Which of 11 films with (110) faces has an electron affinity of 2.8 eV, within 0.2 eV? The electron affinity is calculated with PBEsol in GPAW 26.7.0, one candidate at a time. The table lists the band gap for each candidate, taken from earlier calculations.

| candidate | crystal structure | film | band gap (eV) |
|---|---|---|---|
| KInS2(110) | I-42d | 5.1 Å | 2.787 |
| Ge(110) | diamond | 4.0 Å, H-capped | 1.791 |
| CsBr(110) | CsCl type | 9.0 Å | 3.868 |
| SnSeS(110) | I4_1md | 7.9 Å | 0.686 |
| H4BrN(110) | P-43m | 11.2 Å | 3.830 |
| BP(110) | zinc blende | 9.6 Å | 0.394 |
| KCl(110) | CsCl type | 10.6 Å | 4.351 |
| MgZnTe2(110) | – | 11 Å, Te at the surface | 2.053 |
| CuBr(110) | zinc blende | 3.9 Å | 1.439 |
| GaAgTe2(110) | I-42d | 4.4 Å | 1.819 |
| CdS(110) | zinc blende | 12.4 Å | 1.458 |

Among films with (110) faces, a larger band gap mostly goes with a smaller electron affinity, according to earlier results. The choice of candidate follows this. The first calculation, for KCl(110), gives 1.2 eV. That is too low, so a crystal with a smaller band gap comes next: KInS2(110), with 2.787 eV. It gives 2.4 eV. A linear estimate puts the target near a band gap of 2.266 eV, so MgZnTe2(110), the nearest remaining at 2.053 eV, comes next. The result is 3.4 eV. The results and the rule behind the search point to a band gap between 2.053 eV and 2.787 eV, and none of the untried candidates lies within that range. Of the crystals computed in three runs, KInS2(110) came closest, at 2.4 eV.